## Picking a crystal by effective hole mass among crystals of three elements

The goal is an effective hole mass of 0.77 mₑ, within 0.05 mₑ. There are 11 crystals of three elements to choose from, and each is calculated with revPBE in GPAW only when needed. Structures were not relaxed with the method used here but earlier, with PBEsol. Earlier calculations give the band gap of each candidate, listed in the table below.

| candidate | structure | band gap (eV) |
|---|---|---|
| Ba3SnS5 | I4/mcm | 1.691 |
| AlFe3O6 | R3 | 0.408 |
| SiPbC2 | P3m1 | 0.781 |
| SiSnC2 | P3m1 | 1.674 |
| TlBiI4 | Cmmm | 0.833 |
| Al3AsP2 | P3m1 | 1.406 |
| Ge2SnC3 | Cc | 1.449 |
| SrClF | P4/nmm | 6.066 |
| SiSn3O8 | Immm | 1.565 |
| ZrSiC2 | P6_3mc | 0.488 |
| Li2SO4 | Cmcm | 6.514 |

To pick the next candidate, we use a trend seen in earlier results for crystals of three elements: a larger band gap mostly comes with a larger effective hole mass.

1. As a first candidate, Li2SO4 gives 2.32 mₑ.
2. The result is too high, so the search moves to a smaller band gap. For SiSnC2, with 1.674 eV, the value is 0.50 mₑ.
3. A straight line through the last two results puts the target at a band gap of about 2.392 eV. Among the candidates left, Ba3SnS5 comes nearest (1.691 eV), and it gives 0.79 mₑ.

That is within the tolerance, so this crystal is the answer, found after three runs.